## Search over pressure for a target volume per atom in HfTiPb2O6 (P4/mmm)

The question is at which pressure the volume per atom of HfTiPb2O6 (P4/mmm) reaches 12.916 Å³, within 0.030 Å³. Calculations with PBEsol in GPAW answer it. Runs are available only at 0, 3, 6 and 9 GPa.

The first setting is 0 GPa. It gives 13.105 Å³.

The last result was too high. The next setting was chosen on the side indicated by a known effect. That effect is that pressure lowers the volume per atom. With 6 GPa, the value is 12.710 Å³.

A straight line through the last two runs reaches the target at about 2.9 GPa. The nearest available setting is 3 GPa. It gives 12.900 Å³.

No further runs are needed. The tolerance is met.

The runs are summarized in the table below. They appear in the order in which they were carried out.

```
pressure (GPa),volume per atom (Å³)
0,13.105
6,12.710
3,12.900
```